# Target elastic constant C44 of TiAl3 (I4/mmm) and the pressure that yields it

We search for the pressure at which the elastic constant C44 of TiAl3 (I4/mmm) reaches 113.89 GPa within 0.80 GPa, using PBEsol calculations in VASP. The available settings are limited to 0, 1.5, 3 and 6 GPa.

Our starting point is 0 GPa, with a result of 98.02 GPa.

The result at the extreme setting lies below the target, which leaves settings on a single side. Of these, 1.5 GPa is the next to run, and it returns 102.04 GPa.

A linear estimate from the last two runs places the target near 5.9 GPa. We run the closest available setting, 6 GPa, and obtain 113.78 GPa.

This satisfies the tolerance, and the search concludes.